### Tuning the surface energy of InP (zinc blende) by thickness of a film with (110) faces

Target: surface energy of InP (zinc blende) equal to 0.581 J/m², tolerance 0.001 J/m². Variable: thickness of a film with (110) faces. Method: PBE. Program: VASP. Runs are available only at the following settings: 4.2, 8.4, 12.6 and 16.8 Å.

Starting at 8.4 Å, the result is 0.571 J/m². Since the value falls short of the target and a single point gives no slope, a run at 4.2 Å follows. Result: 0.463 J/m².

Since the last step increased the deviation, the search moves to 12.6 Å, on the other side. It gives 0.581 J/m². The search is terminated: the tolerance is satisfied after three runs.